Goal: pick, from 10 crystals of space group R3m, a crystal with a minimum direct gap of 0.94 eV within 0.06 eV. The minimum direct gap comes from PBE runs in the unnamed plane-wave code, one candidate at a time.

Earlier calculations supply the volume per atom for every candidate. The table collects these values.

```
candidate   volume per atom (Å³)
Al7As6P                     23.1
YSc2Ga2N5                   11.4
TiZnSeC                     18.1
ZrSeS                       25.4
GaAl3As4                    23.5
MgBe3Te2S2                  20.8
YSc2In2N5                   12.7
MgHgTeSe                    31.9
Ga4InP5                     22.0
YSc2Al2N5                   10.9
```

Within crystals of space group R3m, a larger volume per atom mostly means a smaller minimum direct gap, as earlier results show. This trend steers the selection.

1. The first candidate is YSc2Ga2N5, with a minimum direct gap of 1.50 eV.
2. That is too high, so the next candidate has a larger volume per atom: TiZnSeC, at 18.1 Å³. It gives 0.98 eV.

The result lies within the tolerance, so this is the crystal we look for, found after two runs.